**Finding the pressure that gives TeBr2 (rutile) a chosen band gap**

For TeBr2 (rutile), the band gap should reach 0.256 eV, within 0.030 eV. The pressure needed is found with rev-vdW-DF2 in VASP. Calculations are available only at 0, 1, 2 and 4 GPa.

The first result, at 4 GPa, is 0.000 eV.

Too low at the end of the range: the first run leaves only one side to search. Running 2 GPa next gives 0.247 eV.

This is within the tolerance, so the search ends after two runs.